Which of 12 crystals that contain sulfur has a longitudinal speed of sound of 3.94 km/s, to within 0.04 km/s? To answer this, the longitudinal speed of sound is calculated with PBEsol in the unnamed plane-wave code for one candidate at a time.

Previous calculations supply the following values of the mean nearest-neighbour distance for the candidates.

| candidate | structure | mean nearest-neighbour distance (Å) |
|---|---|---|
| LiIn2AgS4 | I-4 | 2.445 |
| Zn2Hg2SeS3 | P3m1 | 2.423 |
| Ge3TeSeS | P3m1 | 2.684 |
| Mg2Cd3S5 | I-4m2 | 2.477 |
| ZnAg2SnS4 | I-42m | 2.391 |
| ZnCdSeS | Pmm2 | 2.418 |
| Zn2AlAgSe2S2 | Fmm2 | 2.347 |
| Pb2BiSb3S6O6 | P1 | 2.226 |
| Zn2Cd4TeS5 | C2 | 2.433 |
| Zn3HgSeS3 | P3m1 | 2.363 |
| TiSF2 | P4/mmm | 2.030 |
| BaMgSO | Cmcm | 2.305 |

In earlier results for crystals that contain sulfur, the mean nearest-neighbour distance and the longitudinal speed of sound mostly move in opposite directions, those with a larger mean nearest-neighbour distance having a lower longitudinal speed of sound. This serves as a guide to the choice.

The search begins with Zn2AlAgSe2S2, whose longitudinal speed of sound is calculated to be 4.70 km/s.

To lower the result, the search moves to a larger mean nearest-neighbour distance, selecting LiIn2AgS4 (2.445 Å). The value obtained is 4.06 km/s.

On a linear estimate, the target should be met at a mean nearest-neighbour distance near 2.463 Å. Mg2Cd3S5, with a mean nearest-neighbour distance of 2.477 Å, is the nearest of the remaining crystals and gives 4.67 km/s.

With Mg2Cd3S5, the result moves away from the target, in contrast to what the rule of thumb suggests. Since the mean nearest-neighbour distance is clearly not decisive by itself, the search is continued. Since the value exceeds the target, the next candidate should have a larger mean nearest-neighbour distance. The choice falls on Ge3TeSeS (2.684 Å), which gives 3.93 km/s.

This identifies the crystal sought, and the search concludes after four runs.